**Target volume per atom for BaSrZrHfO6 (Pmmm) through adjustment of the strain along [001] under uniaxial stress**

This section describes a search: at which strain along [001] under uniaxial stress does the volume per atom of BaSrZrHfO6 (Pmmm) come to 14.40 Å³, within 0.01 Å³? The calculations were done with PET-OMat-S+D3(BJ), using UPET. Keep in mind that calculations can be run only at -0.5, 0, +0.5 and +1 %, so the answer has to be one of these settings.

At 0 %, the first calculation gives 14.44 Å³. The result so far is too high, and stretching a crystal usually gives it more volume. On that basis the search continues with −0.5 %, which returns 14.40 Å³. The result lies within the tolerance, which completes the search after two runs.